**Candidates from crystals of space group I-4 that contain oxygen for a given bulk modulus**

Question: which of 10 crystals of space group I-4 that contain oxygen has a bulk modulus of 67.83 GPa, within 6.00 GPa? The bulk modulus is calculated for one candidate at a time, with r2SCAN in the unnamed plane-wave code.

From previous calculations, the mean nearest-neighbour distance of each candidate is listed below.

| candidate | mean nearest-neighbour distance (Å) |
|---|---|
| BeTeO4 | 1.655 |
| BeSO4 | 1.497 |
| BaSrZrTiO6 | 2.143 |
| ScSbO4 | 1.876 |
| BaCaW2O8 | 1.922 |
| BaSrAgSbO6 | 2.136 |
| ScAsO4 | 1.723 |
| BPO4 | 1.474 |
| BeSeO4 | 1.628 |
| BaSrTiSnO6 | 2.142 |

Earlier results for crystals of space group I-4 that contain oxygen show that those with a larger mean nearest-neighbour distance mostly have a higher bulk modulus. This guides the choice. Starting with BaSrAgSbO6, the bulk modulus comes out at 118.89 GPa. Since the value is too high, a crystal with a smaller mean nearest-neighbour distance is chosen next. This is BaCaW2O8, with 1.922 Å, and it gives 70.77 GPa. It meets the target of 67.83 GPa. This is the crystal sought.